Target band gap: a search through crystals that contain tin

This search covers 13 crystals that contain tin. It looks for a band gap of 3.747 eV, within 0.100 eV. Each run is an r2SCAN+D3(BJ) calculation in VASP 6.6.1 for a single candidate. Input data: the mean nearest-neighbour distance of each candidate, from earlier calculations.

| candidate | mean nearest-neighbour distance (Å) |
|---|---|
| ZrSnSe3S (P3m1) | 2.66 |
| Sn4Se7S (Pm) | 2.68 |
| MgSnO3 (R32) | 2.03 |
| RbSnCl3 (cubic perovskite) | 2.97 |
| Mg2Sn (antifluorite) | 2.90 |
| GeSnSe2S2 (Pm) | 2.51 |
| SnS2 (P4_2/nmc) | 2.41 |
| SrSnO2 (P4mm) | 2.25 |
| TiSn2Se2S4 (P3m1) | 2.55 |
| FeSn2C6N6 (P-3) | 1.36 |
| HfSn3S8 (C2/m) | 2.55 |
| MgCd2SnO4 (Amm2) | 2.05 |
| AgAu2Sn (Amm2) | 2.89 |

Guide for the search: earlier results for crystals that contain tin. In these, the band gap is mostly smaller where the mean nearest-neighbour distance is larger.

Run 1: Sn4Se7S. Result: 0.980 eV. Too low. The next pick is FeSn2C6N6, whose mean nearest-neighbour distance is smaller, at 1.36 Å. It gives 3.773 eV. This crystal matches the target of 3.747 eV. The search is complete after two runs.